## On the biaxial strain in the (0001) plane required for a given mean nearest-neighbour distance of ScN (P6_3/mmc)

This problem asks for the biaxial strain in the (0001) plane that brings the mean nearest-neighbour distance of ScN (P6_3/mmc) to 2.18 Å, within 0.01 Å. Each run is an optB88-vdW calculation in CP2K. Only the settings -1.5, -0.75, 0, +0.75 and +1.5 % are available for the runs.

The search begins at -0.75 %, where the result is 2.13 Å. The result so far is too low, and since stretching a crystal usually moves its atoms apart, the setting 0 % is the appropriate next step. It gives 2.15 Å.

The last step went in the right direction but not far enough, so the next run is made further on, at +1.5 %. It gives 2.18 Å. The target is thus met within the tolerance, and the search concludes after three runs.